### Search for a target elastic constant C44 among crystals of space group P-43m

Out of 11 crystals of space group P-43m, I wanted one whose elastic constant C44 came to 52.17 GPa within 2.00 GPa. I ran SevenNet-0 calculations in SevenNet 0.13.0, one candidate after another. The table below lists the mean nearest-neighbour distance of each candidate, taken from earlier calculations.

| candidate | mean nearest-neighbour distance (Å) |
|---|---|
| Y3ZnTlP4 | 2.644 |
| Zn3CdS4 | 2.396 |
| Ga4PN3 | 2.062 |
| Zn4Se3S | 2.425 |
| Ge3Sn5 | 2.728 |
| Ge3C5 | 1.756 |
| GaIn3Sb4 | 2.783 |
| Zn3CdO4 | 2.042 |
| Zn3CdSe4 | 2.520 |
| Na2Zn3Te4 | 2.796 |
| Zn3CdTe4 | 2.708 |

Earlier results for crystals of space group P-43m showed that those with a larger mean nearest-neighbour distance mostly had a lower elastic constant C44, so I used that to guide the choice.

The search began with GaIn3Sb4, for which I got 14.62 GPa. The result fell short, so the next pick was Zn3CdSe4, which has a smaller mean nearest-neighbour distance (2.520 Å). That gave 26.61 GPa. From a linear estimate based on the last two results, the target corresponded to a mean nearest-neighbour distance of roughly 1.959 Å. The closest remaining candidate was Zn3CdO4, at 2.042 Å, which gave 51.35 GPa. That was within the tolerance of the target, so this crystal was the one I was looking for.